### Which biaxial strain in the (001) plane gives GaSb (zinc blende) the strain normal to the plane we want?

At which biaxial strain in the (001) plane does the strain normal to the plane of GaSb (zinc blende) reach -0.822 %, within 0.200 %? I answer this with M06-SX calculations in VASP. For this exercise, runs are possible at -2, -1, +1 and +2 % only.

The first calculation is at +2 %. It gives -1.863 %.

The value so far is too low. Since a crystal that is stretched in a plane usually gets thinner across it, I know which side to search on, and I try -1 % next. It gives 0.930 %.

I fit a straight line to the last two runs and read off about +0.9 %. The run at +1 %, the nearest available setting, gives -0.914 %.

That is close enough to -0.822 %, and the search ends.